Which of the crystals with the rock-salt structure reaches the wanted maximum zone-centre phonon frequency without LO shift

The aim is to find, among 16 crystals with the rock-salt structure, one with a maximum zone-centre phonon frequency without LO shift of 324 cm⁻¹, within 10 cm⁻¹. Candidates are calculated one after another with PBEsol in VASP. The mean nearest-neighbour distance of each candidate is known from earlier calculations:

| candidate | mean nearest-neighbour distance (Å) |
|---|---|
| TmSb | 3.0605 |
| SiPb | 2.8935 |
| RbCl | 3.2715 |
| TiN | 2.1032 |
| ScS | 2.5766 |
| ScBi | 2.9705 |
| TlF | 2.7589 |
| SiC | 2.0181 |
| NaBr | 2.9577 |
| NbP | 2.5099 |
| CeC | 2.5619 |
| TmAs | 2.8562 |
| CeS | 2.7993 |
| CeN | 2.4942 |
| CeTe | 3.1163 |
| LaP | 2.9879 |

Among crystals with the rock-salt structure, a larger mean nearest-neighbour distance mostly goes with a lower maximum zone-centre phonon frequency without LO shift, according to earlier results. The search uses this as a guide. The first candidate is NbP. Its maximum zone-centre phonon frequency without LO shift comes out as 303 cm⁻¹. The value lies below the target, so the next candidate needs a smaller mean nearest-neighbour distance. CeN, with 2.4942 Å, gives 315 cm⁻¹. That matches the target of 324 cm⁻¹, so this is the crystal sought. The search stops here.